Task: among 11 crystals of space group Cm, locate one whose band gap lies within 0.2 eV of 2.7 eV. Each candidate gets its own r2SCAN0 calculation in VASP. Before these calculations, another method, PBEsol, relaxes the crystal structures. Known beforehand for all candidates, the mean atomic mass is:

| candidate | mean atomic mass (u) |
|---|---|
| In6AsP5 | 77 |
| Al5Sb2As3 | 60 |
| Al4InSb2As3 | 69 |
| Al3In2Sb2As3 | 78 |
| Ga6AsP5 | 54 |
| Ga3In3AsP5 | 65 |
| MnCdS2 | 58 |
| Ge2TeS | 76 |
| ScAl3N4 | 23 |
| MnCdTe2 | 106 |
| Sc2AlGaO6 | 28 |

Earlier results for crystals of space group Cm show that those with a higher mean atomic mass mostly have a smaller band gap. This guides the choice of candidates.

MnCdS2 goes first, with a band gap of 3.9 eV. Too high. We pick Ge2TeS with a higher mean atomic mass of 76 u and obtain 1.5 eV. Since the value is too low, we try Al5Sb2As3, which has a lower mean atomic mass (60 u). Result: 2.6 eV. This is the crystal we want, and the search ends.